The aim is an electron affinity of 1.26 eV (within 0.10 eV) among 9 films with (010) faces. WC calculations in SIESTA treat one candidate at a time. From earlier calculations, the band gap of every candidate is already known and is given in the following table.

<table>
<tr><th>candidate</th><th>crystal structure</th><th>film</th><th>band gap (eV)</th></tr>
<tr><td>Al3As2P(010)</td><td>Imm2</td><td>6.0 Å</td><td>0.421</td></tr>
<tr><td>YScO3(010)</td><td>P2_1/m</td><td>3.7 Å</td><td>3.686</td></tr>
<tr><td>LaBO3(010)</td><td>–</td><td>8 Å, O at the surface</td><td>3.801</td></tr>
<tr><td>SnSiO4(010)</td><td>Cmmm</td><td>12.9 Å</td><td>1.160</td></tr>
<tr><td>Sn2Sb2Se5(010)</td><td>Cm</td><td>11.8 Å</td><td>0.665</td></tr>
<tr><td>Ta3N5(010)</td><td>Cmcm</td><td>10.2 Å</td><td>1.304</td></tr>
<tr><td>LiAg2Br3(010)</td><td>Cmmm</td><td>8.4 Å</td><td>1.128</td></tr>
<tr><td>La3B3S2O7(010)</td><td>–</td><td>8 Å, S at the surface</td><td>2.025</td></tr>
<tr><td>KNa2Cl3(010)</td><td>Immm</td><td>11.8 Å</td><td>5.203</td></tr>
</table>

Among films with (010) faces, a larger band gap has mostly gone with a smaller electron affinity in earlier results. The choice of candidates follows this trend.

The calculation for Sn2Sb2Se5(010) comes first and returns 3.98 eV. Since the value is too high, YScO3(010) is tried next, having a larger band gap of 3.686 eV. It yields 1.31 eV. With this, the crystal sought is found after two runs.